Target: a lattice parameter a of 8.077 Å (within 0.006 Å) for KScHf2O6 (Amm2). The pressure is varied and each setting is calculated with PBEsol in VASP 6.6.1. Calculations are available only at 0, 2.5, 5 and 10 GPa.

Starting at 10 GPa, the run gives 8.020 Å. The current result is too low, and pressure usually shortens the lattice parameters. The search therefore moves to 2.5 GPa. This gives 8.101 Å.

Drawing a straight line through the last two runs puts the target near 4.7 GPa. The closest available setting is 5 GPa, which gives 8.073 Å. With this run the target of 8.077 Å is reached within the tolerance, after three runs in all.